At which biaxial strain in its plane does the electron affinity of Sb2Te3 (single layer) reach 4.406 eV, within 0.050 eV? Calculations with HSE06 in VASP answer the question. The crystal structures had been relaxed with PBEsol before these calculations. Calculations are available only at -3, -1.5, 0, +1.5 and +3 %.

The calculation at 0 %, the first in the series, gives 4.129 eV. Too low so far. A second run at +3 % is needed to see which way to go, and it gives 4.646 eV. The last two runs, joined by a straight line, point to about +1.6 %. The nearest setting on offer is +1.5 %. It gives 4.394 eV. This meets the target of 4.406 eV within the tolerance, which ends the search.